Search over 11 crystals of space group P-6m2 that contain nitrogen for a longitudinal speed of sound of 6.2 km/s, within 0.1 km/s. One MACE-MPA-0 calculation per candidate, run in MACE.

Each candidate's mean atomic mass is known in advance, as follows:

| candidate | mean atomic mass (u) |
|---|---|
| VCrMo2N4 | 43.86 |
| NbCrMo2N4 | 49.10 |
| VWN2 | 65.70 |
| HfMoN2 | 75.61 |
| Y5GaN6 | 49.86 |
| Nb4MoC2N3 | 53.36 |
| Cr3WN4 | 49.48 |
| Zr2HfTaN4 | 74.74 |
| TaCrMo2N4 | 60.11 |
| TiNbN2 | 42.20 |
| TiNb4C2N3 | 48.55 |

Among crystals of space group P-6m2 that contain nitrogen, a higher mean atomic mass has mostly gone with a lower longitudinal speed of sound in earlier results. The search uses this to pick candidates. Run 1, TiNb4C2N3: 8.2 km/s. Above target. Next is Zr2HfTaN4, with a higher mean atomic mass of 74.74 u: 6.7 km/s. The result is too high. Moving to a higher mean atomic mass, HfMoN2 at 75.61 u gives 6.3 km/s. HfMoN2 meets the target with 6.3 km/s.